Target: a Fermi velocity of 5.064 ×10⁵ m/s ± 0.010 ×10⁵ m/s for AlIr (CsCl type). Setting varied: pressure. Method: r2SCAN, run in VASP. The accessible settings are limited to 0, 1.5, 3 and 6 GPa.

At 0 GPa the first run gives 5.044 ×10⁵ m/s.

An extreme setting was tried first, and its value is too low. The search therefore moves to the remaining side, starting with 1.5 GPa, which yields 5.099 ×10⁵ m/s.

The search ends without a match. Between 0 GPa and 1.5 GPa the result passes through 5.064 ×10⁵ m/s, but neither run falls within the tolerance. 0 GPa comes closest with 5.044 ×10⁵ m/s, and a straight line between the two results suggests about 0.5 GPa.